**Finding the biaxial strain in the (0001) plane that gives YRu3SiSn (P-6m2) the wanted density**

For YRu3SiSn (P-6m2), we search for the biaxial strain in the (0001) plane that gives a density of 8.117 g/cm³, with a tolerance of 0.020 g/cm³. The calculations use PBE in VASP 6.6.1. You can pick from 0, +1.2, +2.4 and +3.6 %, and no other settings are possible for the runs.

The first run, at 0 %, gives 8.245 g/cm³.

It helps to remember that stretching a crystal usually lowers its density. Our value is too high, so +1.2 % is the next setting on the right side, and it gives 8.125 g/cm³. The result lies within the tolerance, which completes the search.